Finding a crystal with a chosen band gap among crystals that contain hafnium

For a set of 11 crystals that contain hafnium, the task is to find one with a band gap of 1.8 eV, within 0.2 eV. Candidates are calculated one by one with HSE06 in VASP. All structures used here had first been relaxed with r2SCAN. The following table gives the known mean atomic mass of each candidate.

\begin{tabular}{lrr}
\hline
candidate & structure & mean atomic mass (u) \\
\hline
Hf3Ti3Si4 & Amm2 & 79.14 \\
HfSi2GeO8 & Pm & 36.27 \\
Hf2SN2 & P-3m1 & 83.41 \\
Hf2TeN2 & P-3m1 & 102.52 \\
Hf3P4 & C2/m & 94.20 \\
Hf3SnO8 & P-43m & 65.18 \\
Zr2HfGeO8 & C222 & 46.80 \\
HfSiO4 & P-3m1 & 45.10 \\
Sr2HfSnO6 & I4/m & 56.84 \\
BaSr2Hf3O9 & P4/mmm & 66.14 \\
HfTi3O8 & Pm & 37.51 \\
\hline
\end{tabular}

Among crystals that contain hafnium, a higher mean atomic mass has mostly come with a smaller band gap in earlier results. The search used this to decide which candidate to try.

Starting with BaSr2Hf3O9, the calculated band gap is 5.2 eV.

This is too high, so a crystal with a higher mean atomic mass is next: Hf3P4, whose mean atomic mass is 94.20 u. It gives 0.0 eV.

From a straight line through the last two results, the target should lie at a mean atomic mass of about 84.49 u. Hf2SN2, at 83.41 u, is the nearest of those left and gives 1.7 eV.

The result matches the target of 1.8 eV within the tolerance, so this crystal is the one sought.